Finding the pressure at which HgPbTeSe (P4/mmm) has a desired volume per atom

To establish the pressure at which the volume per atom of HgPbTeSe (P4/mmm) equaled 28.254 Å³ to within 0.100 Å³, a series of PET-OMAD-S calculations was run in UPET. Only the settings 0, 2, 4 and 6 GPa were available for the calculations.

At 4 GPa, the initial run resulted in 26.368 Å³.

Because pressure lowers the volume per atom and the last result was too low, the search proceeded to 0 GPa. This run gave 28.268 Å³. The target of 28.254 Å³ was thus met within the tolerance, and no further runs were made.